Among 12 crystals that contain yttrium, we look for an effective electron mass of 0.34 mₑ within 0.01 mₑ, computing each candidate with r2SCAN in GPAW 26.7.0.

We take the band gap of each candidate from earlier calculations and collect it in the table below.

| candidate | band gap (eV) |
|---|---|
| YF3 (ReO3 type) | 7.999 |
| Y2SiGeO7 (Cm) | 5.167 |
| Y3ScZrHfO10 (Cm) | 4.862 |
| YAl3F12 (Im-3m) | 8.036 |
| K2NaYF6 (Fm-3m) | 7.318 |
| YScSi2O7 (C2) | 5.323 |
| Y2AlBN4 (Cm) | 2.169 |
| CaY2Se4 (spinel) | 2.577 |
| YSc2InN4 (Cmmm) | 1.158 |
| YBiO3 (P-3m1) | 2.522 |
| YAlF6 (P4/mmm) | 7.279 |
| LaLuYAlO6 (R3) | 4.574 |

Earlier results indicate that, among crystals that contain yttrium, the effective electron mass is mostly larger when the band gap is larger. We let this guide the search.

1. The first candidate is Y3ScZrHfO10, and its effective electron mass comes out as 0.61 mₑ.
2. To lower the result, we pick CaY2Se4, whose band gap is smaller at 2.577 eV. The calculation gives 0.51 mₑ.
3. The result lies above the target. We move to a smaller band gap and choose YSc2InN4 (1.158 eV), which yields 0.34 mₑ.

The result lies within the tolerance. We take this crystal as the answer and end the search.